Target mean nearest-neighbour distance for NbC (rock salt): search over biaxial strain in the (111) plane

At which biaxial strain in the (111) plane does the mean nearest-neighbour distance of NbC (rock salt) come to 2.2454 Å, within 0.0010 Å? Calculations with PET-OMat-S in UPET are used to answer this. Calculations are available only at the following settings: -0.8, 0, +0.8 and +1.6 %.

The first run, at +1.6 %, gives 2.2656 Å. It is known that stretching a crystal usually moves its atoms apart. As the value was too high, the search moved to 0 %, and the result was 2.2523 Å. A linear estimate based on the last two runs points to about −0.83 %, and the nearest available setting, −0.8 %, yields 2.2459 Å. The deviation from the target is within the tolerance. The search therefore ends.